### Screening crystals that contain scandium for a target maximum zone-centre phonon frequency without LO shift

One candidate at a time, PET-MAD-S 1.6 calculations in UPET 0.3.1 give the maximum zone-centre phonon frequency without LO shift of 11 crystals that contain scandium, until one reaches 803 cm⁻¹ within 20 cm⁻¹.

For each candidate, the bulk modulus is already known from earlier calculations:

```
candidate          bulk modulus (GPa)
La3ScN (Pm-3m)                   47.8
KSc2AgTe4 (P2/m)                 36.4
ScAl2GaN4 (R-3m)                239.9
ScGaN2 (R-3m)                   227.9
ScAl4InN6 (P3m1)                178.9
ScAlGa2N4 (Pm)                  178.0
ScZn2Te3H (P-6m2)                63.2
CaScGaN2 (R3m)                  109.8
Y2ScInN4 (Cm)                   168.1
ScGaAsN (P3m1)                   93.3
ScAl2Ga3N6 (P3m1)               184.8
```

Earlier results for crystals that contain scandium show that those with a higher bulk modulus mostly have a higher maximum zone-centre phonon frequency without LO shift. The search uses this to choose the next candidate.

The search starts with Y2ScInN4, which gives 591 cm⁻¹. The result lies below the target. Next is ScAl2GaN4, whose bulk modulus of 239.9 GPa is higher, and the calculation gives 798 cm⁻¹. The result is close enough to the target, and the search stops at this crystal.